Calculations with G0W0@PBE, run in VASP 6.6.1, are made one candidate at a time to find which of 15 crystals that contain magnesium reaches a band gap of 1.29 eV, within 0.20 eV. Structural relaxation was done beforehand, with r2SCAN.

For every candidate, the mean atomic mass is known in advance and given below.

| candidate | structure | mean atomic mass (u) |
|---|---|---|
| MgSiAs2O8 | Amm2 | 27.5 |
| MgSnS3 | Cm | 47.8 |
| MgZnCd2O4 | Pm | 47.3 |
| MgO | rock salt | 20.2 |
| Mg2Sn | antifluorite | 55.8 |
| CsKMgSe2 | P-4m2 | 70.9 |
| MgZrO3 | cubic perovskite | 32.7 |
| SrMg2BiSb | P3m1 | 93.4 |
| Mg2FeH6 | Fm-3m | 12.3 |
| MgBe3Te4 | P-43m | 70.2 |
| MgZn3O4 | P3m1 | 35.6 |
| MgHfO3 | P4mm | 50.2 |
| KMgBiH6 | P3m1 | 30.9 |
| MgZn3O4 | Cm | 35.6 |
| MgBe2N2 | P-3m1 | 14.1 |

Earlier results indicate that, for crystals that contain magnesium, the band gap is mostly smaller where the mean atomic mass is higher. The choice of candidates follows this pattern. First in line is KMgBiH6, with a calculated value of 4.13 eV. To bring the value down, the search moves to a higher mean atomic mass. With 70.2 u, MgBe3Te4 is chosen, and it gives 2.95 eV. Too high. A higher mean atomic mass should help, so SrMg2BiSb (93.4 u) comes next and yields 1.32 eV. That matches the target of 1.29 eV, so this is the crystal that was sought.